Exercise: the biaxial strain in the (001) plane that gives Mg2Zn5O7 (Cm) a chosen density

Exercise: at which biaxial strain in the (001) plane does the density of Mg2Zn5O7 (Cm) reach 4.938 g/cm³, within 0.010 g/cm³? Calculations with rigid-ion Morse in LAMMPS 22 Jul 2025 answer this. Only the settings -2.4, -1.2, 0, +1.2 and +2.4 % can be used for runs.

We begin at 0 % and obtain 4.907 g/cm³. Because stretching a crystal usually lowers its density, a result that is too low calls for -1.2 % next. It gives 4.966 g/cm³. The target 4.938 g/cm³ falls between the results for the adjacent settings -1.2 % and 0 %, and neither lies within the tolerance. The closest result is 4.966 g/cm³, for -1.2 %. A linear estimate gives about -0.6 %.